Which biaxial strain in the (001) plane brings the density of Si3Sn2 (Cm) to 4.176 g/cm³ within 0.010 g/cm³? Runs with r2SCAN in VASP 6.6.1 answer this. The available settings are -2, -1, 0, +1 and +2 %. No other settings can be run.

Starting at 0 % yields 4.205 g/cm³. The value so far is too high. Since stretching a crystal usually lowers its density, the next setting is +2 %. It gives 4.094 g/cm³. Between 0 % and +2 % the value crosses the target. The next run, at +1 %, gives 4.149 g/cm³. The search ends without a match. The target of 4.176 g/cm³ falls between the results for 0 % and +1 %, but both miss the tolerance. +1 % comes closest, at 4.149 g/cm³. Linear interpolation gives about +0.5 % for the target.